To find the biaxial strain in the (001) plane at which ZrNbCN (P4mm) has a density of 7.12 g/cm³ (within 0.04 g/cm³), I ran a series of PBE calculations in the unnamed plane-wave code. Runs are possible at -3, -1.5, 0, +1.5 and +3 % and at no other settings.

At 0 %, the calculation gives 7.41 g/cm³.

Because stretching a crystal usually lowers its density, and the current value is too high, the appropriate next step is +1.5 %. The run there gives 7.23 g/cm³.

Linearly, the target would be reached at about +2.4 %. The nearest setting available is +3 %, and it yields 7.05 g/cm³.

Neither +1.5 % nor +3 % gives a result within the tolerance, although the target of 7.12 g/cm³ lies between their results and the two are neighbouring settings. The search therefore ends with no match. The better of the two is +3 %, at 7.05 g/cm³, and a straight line between the results would meet the target near +2.4 %.